Finding a crystal with a chosen band gap among crystals of space group Cm

The task is to find, among 9 crystals of space group Cm, a crystal with a band gap of 3.0 eV give or take 0.1 eV. We work through the candidates one by one, using SCAN in GPAW. The atomic positions and cell shapes were relaxed in advance, using r2SCAN. For every candidate, the mean atomic mass is known in advance and listed below.

| candidate | mean atomic mass (u) |
|---|---|
| ScZn2Al3O8 | 27.48 |
| Ga5AsP4 | 54.74 |
| In6SbAs3P2 | 91.45 |
| In2SiGeO7 | 40.21 |
| Sc3Al2InN6 | 32.31 |
| Al4In2SbAs3P2 | 62.17 |
| Al5AsP4 | 33.37 |
| TaNbAl2O8 | 37.98 |
| In5AsP4 | 77.29 |

Earlier results show that, for crystals of space group Cm, the band gap is mostly smaller where the mean atomic mass is higher. This is the rule we use to pick candidates. We begin with TaNbAl2O8, which gives 4.2 eV. We are too high, which points to a crystal with a higher mean atomic mass. With 54.74 u, Ga5AsP4 fits, and it gives 1.7 eV. From a straight line through the previous two results, the target should sit at a mean atomic mass near 46.02 u. The best match left is In2SiGeO7, whose mean atomic mass is 40.21 u, and it gives 3.1 eV. This is the crystal that meets the target, found after three runs.